The question here is at which thickness of a film with (11-20) faces the work function of TaSiC2 (P3m1) reaches 4.230 eV, within 0.010 eV. We'll answer it with PBE calculations in GPAW. The runs are limited to 4.8, 6.4, 8 and 9.7 Å, with nothing in between.

First try: 9.7 Å, which gives 3.983 eV. Here the first run already used the outermost setting and landed too low. With only one side left to try, we take 8 Å, and the result is 4.077 eV.

The last step helped but fell short. Going on to 4.8 Å, we get 4.229 eV. That's within the tolerance of the target, so we can stop here.